## Finding a wanted longitudinal speed of sound among crystals that contain hafnium

The task is to find, among 10 crystals that contain hafnium, a crystal whose longitudinal speed of sound is 5.14 km/s to within 0.09 km/s. I run PET-OMat-S calculations in UPET for one candidate after another.

The following table lists the volume per atom for every candidate, as known from earlier calculations.

```
candidate	structure	volume per atom (Å³)
HfSi2C3	P3m1	12.4
ZrHfSi3	Cc	16.5
Hf2TiVO8	C2/m	11.6
Hf2TiMo	Heusler	19.0
HfTiNbMoO8	P2	13.5
HfW2MoN4	Pm	10.6
HfTi2TaO8	Pmmm	11.6
Hf4VN5	R-3m	11.2
ZrHf3Al4N8	P-3m1	10.5
Hf3P4	I-43d	17.2
```

Among crystals that contain hafnium, a larger volume per atom mostly goes with a lower longitudinal speed of sound, as earlier results show. This tells me which candidate to try. I start with Hf2TiMo, whose longitudinal speed of sound comes out as 3.65 km/s. To bring the value up, I go to a crystal with a smaller volume per atom: ZrHfSi3 (16.5 Å³). It gives 5.39 km/s. Fitting a straight line through the two latest results, I estimate a volume per atom of about 16.9 Å³. No remaining crystal is closer than Hf3P4, with 17.2 Å³, which gives 4.84 km/s. Here the search comes to an end with no crystal found. Everything I have computed, read together with the rule I followed, points to a volume per atom between 16.5 Å³ and 17.2 Å³. None of the candidates I have left untried lies there. The closest value came from ZrHfSi3, with 5.39 km/s.